### Pressure needed to reach a target density in ReO3 (ReO3 type)

The task is to find the pressure at which ReO3 (ReO3 type) has a density of 7.68 g/cm³, to within 0.03 g/cm³. The calculations use PBEsol in GPAW 26.7.0. Calculations are available only at the following settings: 0, 5, 10, 15 and 20 GPa.

The search starts at 0 GPa, and the value there is 7.42 g/cm³. Because pressure raises the density, a result that is too low tells us which side to search on. The next run uses 10 GPa and gives 7.69 g/cm³. That result is close enough to the target of 7.68 g/cm³, and no further runs are needed. Exactly 7.68 g/cm³ would lie at about 9.63 GPa, according to an interpolation between the runs.